Candidates: 15 crystals of three elements. Wanted: a density of 2.94 g/cm³, allowing 0.40 g/cm³. Each is calculated in turn with PBEsol in VASP. Before starting, the mean atomic mass of each crystal is available, as follows.

| candidate | structure | mean atomic mass (u) |
|---|---|---|
| Si7Ge8Sn | Pm | 56.0 |
| ZrTiGe2 | P2/m | 71.1 |
| LaSnPb2 | P4/mmm | 168.0 |
| HfTa3Si4 | Pmm2 | 104.2 |
| CeZr3O8 | Amm2 | 45.1 |
| HfV3Si8 | Amm2 | 46.3 |
| KYTe2 | R-3m | 95.8 |
| ZnBiF6 | R-3 | 48.5 |
| ScAlIr2 | P4/mmm | 114.1 |
| NbRu2Mo | P4/mmm | 97.7 |
| Ga4NiIr3 | Im-3m | 114.3 |
| CoNiW2 | P4/mmm | 121.3 |
| KNa2As | Heusler | 40.0 |
| ZnSn4O5 | R-3m | 62.0 |
| CaTlF3 | cubic perovskite | 60.3 |

Earlier results for crystals of three elements show that those with a higher mean atomic mass mostly have a higher density. Used this to choose the next candidate.

For CeZr3O8, taken first, the calculated density is 6.48 g/cm³. That is above the target. Moved to a lower mean atomic mass with KNa2As, at 40.0 u. Result: 2.70 g/cm³. This is the crystal sought (target 2.94 g/cm³). Search stopped after two runs.